The question is which of 10 crystals of space group Pmn2_1 that contain oxygen reaches a maximum zone-centre phonon frequency without LO shift of 718.52 cm⁻¹, with a tolerance of 10.00 cm⁻¹. PET-MAD-S 1.6 calculations in UPET test one candidate at a time.

The table lists the mean nearest-neighbour distance for each candidate, taken from earlier calculations.

| candidate | mean nearest-neighbour distance (Å) |
|---|---|
| HfMoO5 | 1.88 |
| TiWO4 | 1.94 |
| TiNbO4 | 1.97 |
| TiWO5 | 1.80 |
| MgZnO2 | 1.97 |
| HfWO5 | 1.88 |
| TaNbO4 | 1.97 |
| WSnO5 | 1.87 |
| NbMoO4 | 1.97 |
| Li3BiO4 | 1.96 |

Within crystals of space group Pmn2_1 that contain oxygen, mean nearest-neighbour distance and maximum zone-centre phonon frequency without LO shift mostly move in opposite directions in earlier results, with a larger mean nearest-neighbour distance giving a lower maximum zone-centre phonon frequency without LO shift. This guides which candidate comes next.

1. Calculated first, HfMoO5 gives a maximum zone-centre phonon frequency without LO shift of 959.65 cm⁻¹.
2. Since the value is too high, TiNbO4 follows, with its larger mean nearest-neighbour distance of 1.97 Å. The result is 684.15 cm⁻¹.
3. The last two results, joined by a straight line, suggest a mean nearest-neighbour distance of about 1.96 Å. Among the remaining crystals, Li3BiO4 at 1.96 Å is closest. It gives 643.57 cm⁻¹.
4. Contrary to the rule of thumb, Li3BiO4 lands further from the target. Mean nearest-neighbour distance alone does not decide the outcome, and the search continues. Since the value is too low, TiWO4 follows, with its smaller mean nearest-neighbour distance of 1.94 Å. The result is 713.27 cm⁻¹.

This crystal is the one that was looked for, so the search ends here.